**Screening crystals that contain antimony for a given transverse speed of sound**

Using r2SCAN+D3(BJ) in VASP 6.6.1, we calculate the transverse speed of sound of 10 crystals that contain antimony one by one until a value of 2.94 km/s, within 0.04 km/s, is found.

Values of mean nearest-neighbour distance for all candidates, known from earlier calculations, are collected in the table below.

| candidate | structure | mean nearest-neighbour distance (Å) |
|---|---|---|
| Al4Ga2Sb3As3 | Pm | 2.51 |
| Al4Sb3P | P-43m | 2.51 |
| InSb | zinc blende | 2.82 |
| Al3GaSb2P2 | P-4m2 | 2.48 |
| InAlSb2 | P3m1 | 2.71 |
| AlSb | Pa-3 | 2.63 |
| AlGaIn2Sb4 | Pmm2 | 2.70 |
| Al3Sb2P | Imm2 | 2.47 |
| Al4Ga2Sb3P3 | Pm | 2.45 |
| Al3InSb2As2 | Amm2 | 2.55 |

Earlier results for crystals that contain antimony show that those with a larger mean nearest-neighbour distance mostly have a lower transverse speed of sound. This guides the choice of candidates.

1. We start with Al4Ga2Sb3P3, which gives 3.19 km/s.
2. Being above the target, the result calls for a larger mean nearest-neighbour distance. The next candidate, Al4Ga2Sb3As3 at 2.51 Å, gives 2.92 km/s.

With a result matching 2.94 km/s, this crystal is the one sought, identified after two runs.